**Finding a given ionisation energy among films with (010) faces**

Which of 11 films with (010) faces has an ionisation energy of 7.141 eV, within 0.070 eV? I calculated the ionisation energy for one candidate at a time, using HSE06@PBE in GPAW. These values rest on structures relaxed with PBEsol. The band gap for each candidate, from earlier calculations:

| candidate | crystal structure | film | band gap (eV) |
|---|---|---|---|
| Al2Ga2SbAsP2(010) | Cm | 4.0 Å | 2.40 |
| SrF2(010) | Pnma | 7.5 Å | 8.11 |
| ZnGeN2(010) | P2_1/c | 6.4 Å | 2.86 |
| HfO2(010) | – | 8 Å, Hf at the surface | 3.35 |
| Mg3Zn2O5(010) | Immm | 6.4 Å | 4.12 |
| AlGa3SbAs3(010) | Cm | 6.1 Å | 0.64 |
| Ga2Se3(010) | Cc | 17.5 Å | 2.14 |
| Al2GaAsP2(010) | – | 12 Å, As at the surface | 1.77 |
| Li5BrCl4(010) | Immm | 5.1 Å | 5.96 |
| AlB3PN3(010) | Cm | 4.2 Å | 1.54 |
| Al3AsP2(010) | Imm2 | 17.6 Å | 1.64 |

Among films with (010) faces, a larger band gap has mostly gone with a higher ionisation energy in earlier results. That guided the choice here.

The search begins with Al2GaAsP2(010), whose ionisation energy is 5.715 eV. Too low. I moved to a larger band gap with Mg3Zn2O5(010) (4.12 eV), which gives 6.503 eV. The last two results give a linear estimate of about 6.02 eV for the band gap. Among the remaining candidates, Li5BrCl4(010) is nearest at 5.96 eV. It gives 7.118 eV. So the answer is Li5BrCl4(010): its value of 7.118 eV is close enough to 7.141 eV.